Screening crystals that contain molybdenum by shear modulus

Which of 11 crystals that contain molybdenum has a shear modulus of 66.5 GPa, within 5.0 GPa? The shear modulus is calculated for one candidate at a time, with MACE-MPA-0 in MACE. From earlier calculations, we already have the formation energy for each candidate:

| candidate | structure | formation energy (eV/atom) |
|---|---|---|
| Zr2Al12WMo | Pmmm | -0.35 |
| Zr2NbMoC4 | C2/m | -0.60 |
| Zr2WMoSi8 | C222 | -0.38 |
| TiAlMoC | P6_3mc | -0.52 |
| WMoN2 | Pmm2 | -0.33 |
| Mo3Si4Ge2 | C2 | -0.33 |
| VMoTe2 | P-3m1 | 0.06 |
| TaNb2Co8Mo | P-4m2 | -0.13 |
| Mo3B | Cmcm | -0.20 |
| CrMo3N4 | P-3m1 | -0.41 |
| NbMo2Si6 | C222 | -0.51 |

A rule from earlier results applies to crystals that contain molybdenum. Those with a higher formation energy mostly have a lower shear modulus. So the formation energy guides the choice.

Candidate one is Mo3B. Its calculated shear modulus is 91.4 GPa.

Above target, so the search turns to a higher formation energy. TaNb2Co8Mo has -0.13 eV/atom and gives 77.6 GPa.

The value is above the target. Next is VMoTe2, with a higher formation energy of 0.06 eV/atom. It gives 35.7 GPa.

The search ends here without a match. From the results so far and the rule behind the search, the wanted crystal should have a formation energy between -0.13 eV/atom and 0.06 eV/atom. None of the untried candidates falls in that range. The closest result came from TaNb2Co8Mo, at 77.6 GPa.